The task is to find, among 11 crystals that contain gallium, a crystal with a formation energy of −0.71 eV/atom give or take 0.08 eV/atom. We work through the candidates one by one, using PBEsol in Quantum ESPRESSO 7.5.

For each candidate, the volume per atom is already known from earlier calculations. The values are collected in the following table.

| candidate | volume per atom (Å³) |
|---|---|
| YGa2N3 (P3m1) | 13.414 |
| Al2Ga3InAs6 (P3m1) | 23.647 |
| Zn3GaBN4 (Cc) | 12.337 |
| Y3GaO6 (R3) | 12.936 |
| Al2Ga2Sb3As (P-4m2) | 27.293 |
| GaIn2AsN2 (P3m1) | 17.518 |
| AlGaS3 (R-3) | 17.510 |
| Ga2InCuO4 (P-6m2) | 11.768 |
| AlGaSe3 (Cc) | 24.372 |
| Al2Ga5BiO12 (R3) | 10.092 |
| ScGaAsP (R3m) | 24.106 |

Among crystals that contain gallium, a larger volume per atom usually goes with a higher formation energy, according to earlier results. This helps us decide which candidate to try next.

First up is Y3GaO6. Its formation energy is −3.15 eV/atom. The result is below the target. We therefore move to a larger volume per atom and try AlGaSe3 (24.372 Å³), which gives −0.68 eV/atom. That makes this crystal the one we wanted, and the search is done.